The aim is to find, among 8 crystals that contain platinum, a crystal whose mean nearest-neighbour distance is 2.4672 Å to within 0.0100 Å. Candidates were calculated one after another using PBE in SIESTA 5.4.2. The known mean atomic masses of the candidates are as follows.

```
candidate      structure  mean atomic mass (u)
Co4Ni2PtIrSi8         Cm                 60.32
Nb3AlPtMo3            R3                 98.58
Ga2NiPt           P4/mmm                 98.30
Ba4PtO6             R-3c                 76.40
TiPtSi2           Pmn2_1                 74.78
Pd2Pt2Si3Ge           Pm                 94.99
Al3Co3CuPt          P4mm                 64.55
Fe2Co3Pt3          P-4m2                109.22
```

Among crystals that contain platinum, a higher mean atomic mass has in earlier results mostly gone together with a larger mean nearest-neighbour distance, and the search makes use of this.

1. The value obtained for Co4Ni2PtIrSi8, the starting candidate, is 2.3098 Å.
2. The next candidate is Ba4PtO6, selected for its higher mean atomic mass of 76.40 u, since the previous value was too low. Its result is 2.3391 Å.
3. The value lies below the target. Pd2Pt2Si3Ge, whose mean atomic mass is higher at 94.99 u, is therefore calculated next and gives 2.4661 Å.

Since the value is within the tolerance, this crystal is identified as the one sought, and no further candidates need to be examined.